To find the share of Se replaced by Te giving Zr2SeS3 (single layer) a mean nearest-neighbour distance of 2.5647 Å (tolerance 0.0020 Å), a series of PET-OMAD-S calculations was carried out in UPET. Calculations are available only at 0, 25, 50, 75 and 100 %.

A first run at 75 % yields 2.5845 Å. The value is above the target. One run alone does not indicate the direction, so a second is made at 25 %, giving 2.5687 Å. The change was in the right direction but insufficient. At 0 %, further along, the result is 2.5642 Å. The result is within the tolerance, and no further runs are needed.

The table below gives every run, in chronological order.

```
share replaced (%)	mean nearest-neighbour distance (Å)
75	2.5845
25	2.5687
0	2.5642
```